### Identification of a crystal with the required electron affinity among films with (0001) faces

From 9 films with (0001) faces, a crystal with an electron affinity of 3.9 eV, within 0.1 eV, is to be found. Candidates are calculated singly with r2SCAN in GPAW 26.7.0.

Earlier calculations give the following values of band gap for the candidates.

```json
[
  {"candidate": "In2O3(0001)", "crystal structure": "R-3c", "film": "7.3 Å", "band gap (eV)": 2.08},
  {"candidate": "Si2Ge2F(0001)", "crystal structure": "–", "film": "13 Å, H-capped, F at the surface", "band gap (eV)": 0.77},
  {"candidate": "Bi(0001)", "crystal structure": "R-3m", "film": "3.9 Å", "band gap (eV)": 0.74},
  {"candidate": "Si2Ge2Br(0001)", "crystal structure": "–", "film": "13 Å, H-capped, Br at the surface", "band gap (eV)": 0.68},
  {"candidate": "Sn3N4(0001)", "crystal structure": "P6_3/m", "film": "5.2 Å", "band gap (eV)": 0.18},
  {"candidate": "HfC(0001)", "crystal structure": "P6_3/mmc", "film": "7.0 Å", "band gap (eV)": 0.99},
  {"candidate": "Si2Ge2Cl(0001)", "crystal structure": "–", "film": "13 Å, H-capped, Cl at the surface", "band gap (eV)": 0.74},
  {"candidate": "LuOF(0001)", "crystal structure": "R-3m", "film": "6.2 Å", "band gap (eV)": 4.99},
  {"candidate": "Si3N4(0001)", "crystal structure": "P6_3/m", "film": "5.9 Å", "band gap (eV)": 2.84}
]
```

Earlier results for films with (0001) faces show that those with a larger band gap mostly have a smaller electron affinity. This is used to guide the choice of candidates.

First, Sn3N4(0001) is calculated. Its electron affinity is 5.6 eV. The result is too high. In2O3(0001), whose band gap is larger at 2.08 eV, follows and gives 4.6 eV. A straight line through the last two points meets the target at a band gap of about 3.41 eV. The nearest remaining crystal is Si3N4(0001) (2.84 eV), which gives 3.5 eV. For the target of 3.9 eV, the search was concluded without a result. It is inferred from the computed values and the search rule that a band gap between 2.08 eV and 2.84 eV would be needed. No untried candidate is found in that window. The closest computed value, 3.5 eV, belongs to Si3N4(0001).